Here we want to know what biaxial strain in the (0001) plane brings the mean nearest-neighbour distance of In6PN5 (P3m1) to 2.1897 Å, within a tolerance of 0.0009 Å. Each step is a calculation with PBEsol using VASP 6.6.1. In this tutorial, the only settings we can run are -1.6, -0.8, 0, +0.8 and +1.6 %.

To begin, a run at +0.8 % yields 2.1937 Å.
So far the value is too high. Since stretching a crystal usually moves its atoms apart, the next setting should lie on the side this points to, so we try 0 %. It gives 2.1902 Å.
This result is close enough to the target of 2.1897 Å, and the search stops here after two runs.